Question for this entry: which of the 15 crystals that contain gallium reaches a shear modulus of 47.6 GPa (within 4.0 GPa)? Each candidate gets its own PET-OMat-S calculation in UPET.

Here is the volume per atom of each candidate, as known from earlier work:

| candidate | structure | volume per atom (Å³) |
|---|---|---|
| AlGa5N6 | R3 | 11.56 |
| Al3GaIn2As6 | P3m1 | 25.52 |
| AlGaIn2Sb3As | Cm | 31.41 |
| GaSb | I-4m2 | 24.24 |
| ScAlGa3InN6 | R3 | 12.67 |
| ScGaInBN4 | P2/m | 13.44 |
| Al2GaBN4 | Aem2 | 9.58 |
| AlGaAu | half-Heusler | 19.03 |
| Ga3In2TlSb6 | Pmm2 | 33.61 |
| AlGaFe4Co6 | I4/mmm | 11.64 |
| Ga3As3N8 | Pm | 12.87 |
| GaIn2N3 | Cmc2_1 | 14.53 |
| AlGa2P2N | P3m1 | 17.63 |
| Al2GaIn2N5 | R3m | 12.95 |
| GaIn5Pt3 | I-4m2 | 21.91 |

Among crystals that contain gallium, a larger volume per atom has mostly gone with a lower shear modulus in earlier results, so I let that guide the choice. Candidate 1 is GaIn2N3. Result: 65.2 GPa. Too high. I moved to AlGaAu, whose volume per atom is larger (19.03 Å³), and got 13.9 GPa. Linear estimate: volume per atom about 16.07 Å³. Nearest remaining: AlGa2P2N, 17.63 Å³. Result: 50.1 GPa. Close enough to 47.6 GPa. This is the one.